The aim was to find the strain along [1-100] under uniaxial stress for which the volume per atom of AlCu (WC type) equals 13.440 Å³ within 0.010 Å³. All runs used MACE-MPA-0 in MACE. Calculations are available only at the following settings: -2, -1, 0, +1 and +2 %.

We began at 0 %, which yields 13.496 Å³. Because stretching a crystal usually gives it more volume, a value that is too high indicates on which side the target lies. The next run was therefore made at -2 % and yielded 13.390 Å³. A linear estimate from the last two results places the target near -1.1 %. At the closest available setting, -1 %, we obtain 13.441 Å³. The tolerance is thus satisfied, and the search terminates after three runs.